# The ionisation energy of films with (11-20) faces: a search for a target value

We seek, among 14 films with (11-20) faces, a crystal with an ionisation energy of 4.57 eV. A deviation of 0.07 eV is accepted. Each candidate is calculated separately with PBEsol, using VASP. For each candidate, the band gap has already been calculated. We collect these values here.

```
candidate	crystal structure	film	band gap (eV)
LaYS3(11-20)	P3m1	9.0 Å	2.16
InBP2(11-20)	P3m1	3.6 Å	0.83
CdSiTeC(11-20)	R3m	5.8 Å	0.71
Zn5SeS4(11-20)	R3m	7.7 Å	2.45
BeGeAsP(11-20)	R3m	3.8 Å	1.10
InAs(11-20)	wurtzite	12.9 Å	0.70
Pb5SeS4(11-20)	R-3m	8.4 Å	1.19
InBSbN(11-20)	P3m1	7.2 Å	0.20
Zn2PI(11-20)	R3m	8.1 Å	1.93
EuZn2AsP(11-20)	P3m1	4.1 Å	0.25
AlGaCu2O4(11-20)	P-3m1	4.4 Å	0.88
Hg2TeSe(11-20)	R3m	6.7 Å	0.66
CaLiAlF6(11-20)	P312	5.0 Å	6.23
NaBiS2(11-20)	R-3m	16.1 Å	1.47
```

For films with (11-20) faces, earlier results indicate that the band gap and the ionisation energy tend to rise together. This informs which candidate to try. The starting candidate is LaYS3(11-20). The value obtained is 4.88 eV. Too high. We move to a smaller band gap and select NaBiS2(11-20), with 1.47 eV. There the value is 4.82 eV. The result lies above the target. We therefore turn to a crystal with a smaller band gap: Pb5SeS4(11-20), at 1.19 eV. Its value is 4.62 eV. For Pb5SeS4(11-20), the result of 4.62 eV is acceptable. The search is complete.